# Setting the mean nearest-neighbour distance of La4N2O3 (P-6m2) by adjusting the pressure

The question here is at which pressure the mean nearest-neighbour distance of La4N2O3 (P-6m2) reaches 2.4462 Å, to within 0.0010 Å. We answer it with PBE calculations in SIESTA 5.4.2. The set of possible runs is fixed: 0, 1.5, 3 and 4.5 GPa.

A first calculation at 0 GPa yields 2.4574 Å.

The current value is too high. It is known that pressure usually brings the atoms closer together, so 3 GPa is the sensible next step. The run at 3 GPa gives 2.4367 Å.

A straight line through the last two runs reaches the target at about 1.6 GPa. The nearest available setting is 1.5 GPa, which gives 2.4466 Å.

This meets the target of 2.4462 Å within the tolerance, so no further runs are needed.